**Searching over the biaxial strain in the (001) plane to reach a target volume per atom for SiGe2 (I-4m2)**

We searched for the biaxial strain in the (001) plane at which SiGe2 (I-4m2) had a volume per atom of 21.47 Å³, allowing a deviation of 0.04 Å³. All runs used r2SCAN in VASP. We could only run calculations at -1, 0, +1 and +2 %, so we limited the search to these settings.

The first run, at 0 %, gave 21.78 Å³. We were too high at this stage. Since stretching a crystal usually gives it more volume, we moved to −1 %, on the side that should correct this. That run gave 21.50 Å³. That was close enough, and the search ended here.